At which strain along [0001] under uniaxial stress does the minimum direct gap of Si4SnC5 (P3m1) come to 2.631 eV, within 0.020 eV? Calculations with PBE, carried out in GPAW, are used to answer this. A run may be performed at each of the settings -2, -1, 0, +1 and +2 %, but at no other setting.

A first run is made at 0 %. It gives 2.537 eV. This value is too low. Since a single run does not show in which direction to move, a second run is made at -1 %. It gives 2.584 eV.

Drawing a straight line through the last two points puts the target near -2.0 %. The next run is therefore made at -2 %, the nearest available setting, and gives 2.624 eV. The result agrees with the target of 2.631 eV within the tolerance, so the search is complete after three runs.